We wish to know the pressure at which the lattice parameter c of ZnSiN2 (P3m1) comes to 5.189 Å, give or take 0.004 Å. Calculations with PBE, carried out in GPAW, will settle the question. The calculations can be carried out only at the following settings: 0, 3, 6 and 9 GPa.

The opening run is made at 6 GPa, and it returns 5.214 Å.

Our value is too high at this stage. Since pressure usually shortens the lattice parameters, the next setting to try is 9 GPa, and it gives 5.192 Å.

We are within the tolerance, so the search is complete.